## Searching over strain along [1-100] under uniaxial stress for a target transverse strain in MoP (P6_3/mmc)

For MoP (P6_3/mmc) I wanted the strain along [1-100] under uniaxial stress at which the transverse strain reaches −0.535 %, within 0.070 %. I searched for it with PBEsol calculations in VASP. The settings are limited to -3, -1.5, +1.5 and +3 %, so any run has to use one of them.

At +3 %, the first run gave −0.722 %. At this point the result was too low. It is known that a crystal that is stretched in one direction usually shrinks across it, and that told me which side to search on. The next setting was −1.5 %, with a result of 0.388 %.

The target is enclosed by the results at −1.5 % and +3 %, so the next run was at +1.5 %. That gave −0.368 %. No setting met the tolerance. The target of −0.535 % lies between the results for +1.5 % and +3 %, which are neighbouring settings, but neither result is close enough. The closer of the two is +1.5 %, at −0.368 %. A straight line between the two results reaches the target at about +2.2 %.

I collect all the runs from this section in the following table, in the order in which they were made.

| strain (%) | transverse strain (%) |
|---|---|
| 3 | −0.722 |
| −1.5 | 0.388 |
| 1.5 | −0.368 |